# Searching crystals of two elements for a chosen maximum zone-centre phonon frequency without LO shift

We're looking among 11 crystals of two elements for one with a maximum zone-centre phonon frequency without LO shift of 166 cm⁻¹, give or take 20 cm⁻¹. Each candidate is calculated with r2SCAN in VASP 6.6.1, one after the other. The table below lists the mean nearest-neighbour distance for every candidate, taken from earlier calculations.

```
candidate	structure	mean nearest-neighbour distance (Å)
SiO2	P4_12_12	1.6123
ScSb	rock salt	2.9450
FeNi3	Cu3Au type	2.4842
AgSn	WC type	2.9937
Si3Ge	Pmn2_1	2.3626
VN	WC type	2.0579
WSn2	P6_222	2.9003
CdO	P4_2/mnm	2.1730
GaNi3	Cu3Au type	2.5032
WP	I4_1md	2.4567
PtSe	P4_2/mmc	2.4400
```

The choice is guided by earlier results for crystals of two elements, in which a larger mean nearest-neighbour distance mostly came with a lower maximum zone-centre phonon frequency without LO shift.

1. The first candidate is AgSn, which gives 128 cm⁻¹.
2. The value is below the target, so we move to WSn2, with its smaller mean nearest-neighbour distance of 2.9003 Å. It gives 214 cm⁻¹.
3. If we draw a straight line through the last two points, the target sits at a mean nearest-neighbour distance near 2.9524 Å. The closest remaining candidate is ScSb, at 2.9450 Å, which gives 212 cm⁻¹.

So where does that leave us? Going by the results so far and the rule we used to steer the search, the crystal we want should have a mean nearest-neighbour distance somewhere between 2.9450 Å and 2.9937 Å. None of the candidates we haven't tried yet falls in that window. The closest we got was AgSn, at 128 cm⁻¹, so after three runs this is where the search ends without a match.